## Finding the strain along [001] under uniaxial stress that gives BeBr2 (Ibam) a chosen maximum zone-centre phonon frequency without LO shift

At which strain along [001] under uniaxial stress does the maximum zone-centre phonon frequency without LO shift of BeBr2 (Ibam) reach 606.1 cm⁻¹, to within 0.7 cm⁻¹? Calculations with PBE+D3(BJ) in Quantum ESPRESSO 7.5 are used to find out. Runs are possible at -3.6, -2.4, -1.2 and 0 % and at no other settings.

The search starts at 0 %. The result there is 591.7 cm⁻¹. With the first run already at an end of the range and its value too low, there was just one direction left to go. Moving that way to -1.2 % gave 595.8 cm⁻¹. A linear estimate from the last two runs puts the target at roughly -4.2 %. We therefore run at -3.6 %, the closest available setting, and obtain 605.8 cm⁻¹. Since this is close enough to 606.1 cm⁻¹, the search ends at this point.